To find which of 15 crystals of space group Pm has an effective electron mass of 0.74 mₑ within 0.03 mₑ, candidates are calculated singly with LDA in CP2K. Earlier calculations give the band gap for every candidate, as listed below.

```
candidate	band gap (eV)
YAlGa2P4	0.812
Mg2ZnCdTe4	1.421
Si7PbC8	1.246
ZrSi2GeSn2N8	1.799
Ga4Te2SeS	0.413
Zn2CdHgS4	0.677
Sc2GaBN4	1.752
CdSnH2O4	1.114
Si2GeSn2CN8	1.220
Al2Ga2SbAs3	0.663
Y2GaInN4	0.677
Al6Sb3As2P	0.646
AlGa2InSb4	0.296
Sc2AlGa4InAs8	0.503
Zr2Si2GeSnN8	1.962
```

Among crystals of space group Pm, a larger band gap has mostly gone with a larger effective electron mass in earlier results. The search uses this to pick the next candidate.

First, Y2GaInN4 is calculated: 0.13 mₑ. Too low, so the search moves to a larger band gap. Zr2Si2GeSnN8, with 1.962 eV, gives 0.93 mₑ. By a straight line through the two latest results, the target lies near a band gap of 1.657 eV. The nearest remaining candidate is Sc2GaBN4, with 1.752 eV, which gives 0.76 mₑ. The crystal matches the target of 0.74 mₑ. The search ends after three runs.